The target is a band gap of 4.125 eV for BaZr2PbO6 (Pmm2), with a tolerance of 0.010 eV, and the setting to be varied is the strain along [001] under uniaxial stress. The calculations are done with r2SCAN in VASP. Structural relaxation had been carried out with LDA before the properties were calculated. The calculations are possible at the settings -1.5, 0, +1.5 and +3 % and at no others.

The initial run is made at 0 % and gives 4.027 eV. This is too low, and a single run does not show which way the setting should move, so a second run is made at −1.5 %. It gives 3.973 eV. A straight line through the last two results reaches the target at about +2.7 %. The nearest available setting is +3 %, which gives 4.143 eV. The runs at 0 % and +3 % fall on either side of the target, and so +1.5 %, lying between them, is chosen next. It yields 4.095 eV. Between the neighbouring settings +1.5 % and +3 %, the result passes through the target of 4.125 eV, but neither setting itself lies within the tolerance. A straight line between their results suggests the target would be reached at about +2.4 %. The closest actual result is that of +3 %, namely 4.143 eV.